Which of 9 crystals of space group R3m has a maximum zone-centre phonon frequency without LO shift of 606 cm⁻¹, within 10 cm⁻¹? To find out, the maximum zone-centre phonon frequency without LO shift was calculated for one candidate after another with SevenNet-l3i5 in SevenNet.

The table below lists the bulk modulus of each candidate, taken from earlier calculations.

```
candidate   bulk modulus (GPa)
Co2NiIrSi8               162.8
MnGaInO4                 135.3
Lu3GaInN5                192.1
AlIn3Bi2P2                40.4
NbSiC2                   189.6
HfMoSiC                  185.1
ZrHf2SnS8                 63.3
In2Pd3PCl                 64.0
Lu2YAlN4                 178.6
```

Previous results indicate that, for crystals of space group R3m, those with a higher bulk modulus tend to have a higher maximum zone-centre phonon frequency without LO shift as well. I used this to select the candidates.

The first candidate is MnGaInO4, and its maximum zone-centre phonon frequency without LO shift comes out as 573 cm⁻¹.

The result falls short of the target, so Co2NiIrSi8 was chosen for its higher bulk modulus (162.8 GPa). It gives 405 cm⁻¹.

For Co2NiIrSi8 the value went the wrong way, which shows that the bulk modulus does not decide everything. The search carries on from here. Since the result is too low, I moved to Lu3GaInN5, whose bulk modulus is higher at 192.1 GPa, and this gives 605 cm⁻¹.

This lies close enough to the target of 606 cm⁻¹, so the search ended with this crystal after three runs.